Searching among crystals of space group Pm-3m for a wanted elastic constant C44

In this part I wanted to find out which of 9 crystals of space group Pm-3m has an elastic constant C44 of 29.83 GPa, within 4.00 GPa. I calculated the elastic constant C44 for one candidate at a time with MACE-MPA-0 in MACE. For each candidate, the volume per atom is known from earlier calculations, as shown in the following table.

```
candidate  volume per atom (Å³)
Nb3InN4                   11.55
Nb15Al                    18.08
Cd3PbTe4                  30.63
Sr4SeS3                   28.74
Mn3GaC                    11.55
Ag3IO                     19.83
Ti3TaC4                   10.43
Cu3HgC                    12.81
HfTi3N4                   10.20
```

Among crystals of space group Pm-3m, a larger volume per atom mostly goes with a lower elastic constant C44, according to earlier results. This helped me decide which candidate to try.

1. The first candidate I calculated was Ag3IO, and its elastic constant C44 came out as 9.54 GPa.
2. Because the result was too low, I looked for a smaller volume per atom and chose Nb15Al at 18.08 Å³. I got 7.51 GPa.
3. The result for Nb15Al moved away from the target, against the rule of thumb, so the volume per atom is clearly not all that matters. I continued the search anyway. Since the result was below the target, I moved to a smaller volume per atom and tried Cu3HgC (12.81 Å³), which gave 21.49 GPa.
4. This was too low, so I chose a crystal with a smaller volume per atom next: Nb3InN4, whose volume per atom is 11.55 Å³. It gave 30.24 GPa.

This crystal is the one I was looking for, so the search ended there.